**Finding a crystal with a given band gap among crystals of space group P-1 that contain oxygen**

Calculations with LDA, run in VASP 6.6.1, are used here to find which of 11 crystals of space group P-1 that contain oxygen has a band gap of 4.17 eV, within a tolerance of 0.06 eV, testing one candidate at a time. These calculations start from structures that had already been relaxed, using HSE06+D3 rather than the method applied here. To guide the choice, the table below gives the mean atomic mass of each candidate, which is known in advance.

| candidate | mean atomic mass (u) |
|---|---|
| H5C9SClO | 11.57 |
| PH2C8OF3 | 13.47 |
| H15C14SO | 7.46 |
| Al2Si4O11 | 20.13 |
| H2C10SO2F4 | 13.80 |
| ZnH14C14N2Cl2O | 10.66 |
| CdH14C14N2Cl2O | 12.05 |
| H3C4S2NO | 13.20 |
| TeH2C10O2F4 | 18.83 |
| H5C5N3O | 8.79 |
| HgH14C14N2Cl2O | 14.64 |

Earlier results for crystals of space group P-1 that contain oxygen show that those with a higher mean atomic mass mostly have a larger band gap as well. This trend guides the choice among the candidates. We start with ZnH14C14N2Cl2O. Its band gap is 1.95 eV. The last result lies below the target, which calls for a higher mean atomic mass. The candidate Al2Si4O11, at 20.13 u, yields 4.20 eV. The target of 4.17 eV has now been reached closely enough, and this crystal ends the search after two runs.